For InP (zinc blende), the strain along [111] under uniaxial stress is varied until the mean nearest-neighbour distance equals 2.5383 Å within 0.0008 Å. Each run uses PBE+D3(BJ) in GPAW. Only the settings -1.5, -1, -0.5 and 0 % are accessible to the calculations.

The search starts at 0 %, which gives 2.5484 Å. -1 % is chosen next because the value so far is too high and stretching a crystal usually moves its atoms apart. It gives 2.5380 Å.

That lies within the tolerance, so no further run is needed. Total: two runs. By interpolation, the value would equal 2.5383 Å exactly at about -0.971 %.